Here the question is which of 11 crystals that contain carbon reaches a minimum direct gap of 2.9 eV within 0.1 eV, answered by calculating one candidate at a time with WC in FLEUR MaX-R8.1. For every crystal, the structure entering these calculations had first been relaxed with r2SCAN. Below, the candidates are listed together with their mean atomic mass, which is known beforehand.

\begin{tabular}{lrr}
\hline
candidate & structure & mean atomic mass (u) \\
\hline
Y3CF5 & P-62m & 41.52 \\
Al4C3 & R-3m & 20.57 \\
CaAl2C2 & P-3m1 & 23.61 \\
ZrSiC2 & R3m & 35.83 \\
ZrC & zinc blende & 51.62 \\
GeC & P3m1 & 42.32 \\
SiC & P3m1 & 20.05 \\
Si2C3 & I-4m2 & 18.44 \\
SiC & wurtzite & 20.05 \\
Al2CO & P-4m2 & 20.49 \\
NbInCS & R3m & 62.95 \\
\hline
\end{tabular}

For crystals that contain carbon, earlier results indicate that the minimum direct gap is mostly smaller where the mean atomic mass is higher. This relation was used to choose candidates. The first candidate is CaAl2C2, with a calculated minimum direct gap of 1.8 eV. Since the value is below the target, the next choice is SiC (P3m1), whose mean atomic mass is lower at 20.05 u. The result is 2.9 eV. Hence this crystal is the one being looked for, and no further candidates need to be examined.